# Looking through crystals that contain indium for a given minimum direct gap

Of 16 crystals that contain indium, I want the one whose minimum direct gap is 2.428 eV, within 0.080 eV. Calculations with PBE in CP2K are done for one candidate at a time. All structures had first been relaxed using PBEsol. The candidates and their known mean atomic masses are:

| candidate | structure | mean atomic mass (u) |
|---|---|---|
| GaInN2 | Pmc2_1 | 53.14 |
| InAlN2 | Pm | 42.45 |
| AlInO3 | R3c | 37.96 |
| AlIn5As2P4 | Cm | 72.90 |
| Y2ScInN4 | R-3m | 49.20 |
| YSc2InN4 | I-4m2 | 43.71 |
| AlGaIn2O6 | R-3 | 42.23 |
| Al3InHg2Se8 | C2 | 87.77 |
| In4BrCl3 | P4/mmm | 80.69 |
| Al2In3SbAs4 | Cm | 81.99 |
| Y3ScGa4In4N12 | P3m1 | 50.75 |
| Sc2In2BN5 | R3m | 40.04 |
| In6TeO12 | R-3 | 53.08 |
| BaAlInO4 | R3m | 49.02 |
| LiInSi2O6 | Pmm2 | 27.39 |
| GaIn3Cu4O8 | P2/m | 49.77 |

Among crystals that contain indium, the mean atomic mass and the minimum direct gap have mostly moved in opposite directions in earlier results: where the mean atomic mass is higher, the minimum direct gap is usually smaller. The search uses this as a guide. First candidate: In4BrCl3, with a minimum direct gap of 0.829 eV. Since the value is too low, a lower mean atomic mass is needed. YSc2InN4 has 43.71 u and gives 0.741 eV. The result for YSc2InN4 moved away from the target, against the rule of thumb, so mean atomic mass is not all that matters. The search continues. Since the value is too low, a lower mean atomic mass is needed. LiInSi2O6 has 27.39 u and gives 3.070 eV. The last two results, on a straight line, call for a mean atomic mass near 31.89 u. AlInO3 comes closest with 37.96 u and gives 2.467 eV. The search is complete after four runs, since this crystal is the one that was looked for.